### Determination of the pressure at which SrTi2SnO6 (P4/mmm) attains a prescribed density

The following question is considered: at which pressure is a density of 5.414 g/cm³ obtained for SrTi2SnO6 (P4/mmm), within 0.010 g/cm³? It is answered by calculations with PBE in CP2K 2026.2. The settings open to calculation are restricted to 0, 2, 4 and 8 GPa.

A first calculation is made at 8 GPa, giving 5.584 g/cm³.

Because the current result is too high and pressure raises the density, the search proceeds to 2 GPa. The value found there is 5.413 g/cm³. The deviation from the target of 5.414 g/cm³ is within the tolerance, so the search stops here, after two runs in all.